**Determination of the strain along [001] under uniaxial stress at which GaInO3 (Cm) attains a specified transverse strain**

Calculations with CHGNet 0.3.0 in the chgnet package are carried out at several values of the strain along [001] under uniaxial stress until the transverse strain of GaInO3 (Cm) lies within 0.100 % of -0.860 %. The settings open to calculation are restricted to -1.6, -0.8, +0.8 and +1.6 %.

Starting at -1.6 %, one obtains 1.194 %.

The value so far is too high. Since a crystal that is stretched in one direction usually shrinks across it, the next setting is +0.8 %, which gives -0.438 %.

A linear estimate from the last two results places the target near +1.42 %. The closest setting that can be used is +1.6 %, which yields -0.858 %.

This falls within the tolerance of the target, so the search ends.